## The effective electron mass of crystals that contain tin and the choice of a suitable crystal

Among 10 crystals that contain tin, one is sought whose effective electron mass equals 0.615 mₑ within 0.020 mₑ. The candidates are calculated one after the other with PBE in ABINIT. The structures entering these calculations were taken from an earlier relaxation with PBEsol. Earlier calculations provide the band gap for every candidate, as shown below.

| candidate | structure | band gap (eV) |
|---|---|---|
| Cs4SnS4 | P-43m | 2.409 |
| SnO2 | C2/c | 1.230 |
| Cd5SnSe4S2 | P3m1 | 0.682 |
| SrSnF4 | R-3m | 3.525 |
| Ca6SnO8 | Fm-3m | 3.348 |
| HfSiSn2O8 | Cmmm | 2.222 |
| SnO2 | I4_1/amd | 1.567 |
| Si5Sn3 | P-43m | 0.478 |
| Si7SnC8 | P3m1 | 0.932 |
| Cs2SnI3Br3 | Fmm2 | 0.324 |

Since earlier results for crystals that contain tin show that a larger band gap mostly accompanies a larger effective electron mass, this relation serves as a guide in choosing among the candidates.

Starting with Si5Sn3, the calculated effective electron mass is 0.171 mₑ. As the value falls short of the target, the next candidate should have a larger band gap. This is SrSnF4, at 3.525 eV, which gives 0.618 mₑ. This crystal is therefore the one sought, and the search ends.